Density of states near the Fermi level of TiNb (R-3m) as a function of pressure

We determine, with PBE in CP2K 2026.2, the pressure at which TiNb (R-3m) attains a density of states near the Fermi level of 1.61 states/eV per atom to within 0.01 states/eV per atom. The accessible settings are restricted to 0, 2.5, 5 and 10 GPa.

The run at 5 GPa returns 1.59 states/eV per atom. This is too low, and one run does not show the direction, so a second run follows at 0 GPa. It gives 1.64 states/eV per atom.

From a straight line through the last two points, the target lies near 3.0 GPa. The run at 2.5 GPa, closest to it, yields 1.61 states/eV per atom. This meets the target of 1.61 states/eV per atom within tolerance, ending the search after three runs.